Finding the pressure at which HfTiPb2O6 (P4/mmm) reaches a target minimum direct gap

Question: at which pressure does the minimum direct gap of HfTiPb2O6 (P4/mmm) reach 1.592 eV, within 0.005 eV? Calculations with PBEsol in VASP 6.6.1 answer it. Runs are possible only at 0, 5, 10, 15 and 20 GPa.

The first try uses 0 GPa and yields 1.614 eV. The opening run takes an extreme setting. Its value comes out too high, so only the settings on one side stay in play. Next is 10 GPa, which gives 1.569 eV. A linear estimate places the target at about 4.9 GPa. Since 5 GPa is the nearest available setting, the next run uses it and gives 1.593 eV. The value falls within the tolerance. No further run is needed.

All runs described above appear here in the order of their execution.

```
pressure (GPa)  minimum direct gap (eV)
0                                 1.614
10                                1.569
5                                 1.593
```